Calculations with PBEsol in VASP 6.6.1 were used to find the biaxial strain in the (0001) plane at which LiTaO3 (R3c) has a minimum direct gap of 3.67 eV, within 0.01 eV. Calculations are available only at 0, +0.75, +1.5 and +2.25 %.

At 0 %, the first calculation gave 3.73 eV. Starting at the limit of the range, the first run gave too high a value. The remaining settings all lie on one side of it. Of these, +0.75 % comes next. Its run gives 3.70 eV. The last two runs define a straight line that meets the target at roughly +1.50 %. The nearest setting we could use was +1.5 %, and it gave 3.67 eV. This meets the tolerance. In total, the search required three runs.